Target: a Debye temperature of 446 K, within 9 K. Candidates: 9 crystals of space group P4/mmm. Method: PET-MAD-S 1.6 in UPET, one candidate per run. Values of volume per atom for each candidate, from earlier calculations, are listed below.

| candidate | volume per atom (Å³) |
|---|---|
| HfNbGe2 | 18.796 |
| Pt5SnPb | 18.164 |
| Ag3Au | 17.548 |
| Sn3PbSeS3 | 25.989 |
| Na2ClF | 17.855 |
| Li5GaTeN2 | 15.989 |
| HgPbSe2 | 26.804 |
| NbPtRu2 | 14.767 |
| NbPtRh2 | 14.786 |

For crystals of space group P4/mmm, earlier results indicate that a larger volume per atom mostly goes with a lower Debye temperature. The next candidate is chosen on this basis. For Na2ClF, the first candidate, the calculated Debye temperature is 365 K. Since the value is below the target, NbPtRh2 is chosen next for its smaller volume per atom of 14.786 Å³. It yields 413 K. Too low. Moving to a smaller volume per atom, the next run is NbPtRu2 (volume per atom 14.767 Å³), with a result of 440 K. The crystal therefore matches the target, and no further candidates are needed.